Among 11 crystals of space group P2_1/m, the search is for a crystal with a mean nearest-neighbour distance of 2.31 Å, allowing 0.03 Å. Each candidate's mean nearest-neighbour distance is computed in turn with PBEsol in VASP.

Each candidate's mean atomic mass is known from the outset and appears in the table below.

| candidate | mean atomic mass (u) |
|---|---|
| TiNi | 53 |
| MoTeO6 | 40 |
| Pd4Si3Ge | 73 |
| MgZnCdO3 | 42 |
| Na3MnPCO7 | 21 |
| Hf2VN3 | 75 |
| Rb2AgAsO4 | 52 |
| Cs2ZnCl4 | 68 |
| Hf3CN2 | 96 |
| CrCdO2 | 49 |
| Ta2NiPtSi2 | 112 |

For crystals of space group P2_1/m, earlier work suggests a general tendency: where the mean atomic mass is higher, the mean nearest-neighbour distance is mostly larger as well. The search makes use of this.

Calculated first, Hf2VN3 has a mean nearest-neighbour distance of 2.15 Å. The result falls short of the target, and the search turns to a higher mean atomic mass. The choice is Hf3CN2, at 96 u, which yields 2.25 Å. The target should lie near a mean atomic mass of 109 u, by a straight line through the last two results. Ta2NiPtSi2 has 112 u, the nearest value left. The calculation gives 2.40 Å. The search ends without a candidate to propose. Its guiding rule and the values computed so far narrow the mean atomic mass of the desired crystal to the range from 96 u to 112 u, and no candidate left untried falls inside it. Of the crystals examined, Hf3CN2 came closest, at 2.25 Å.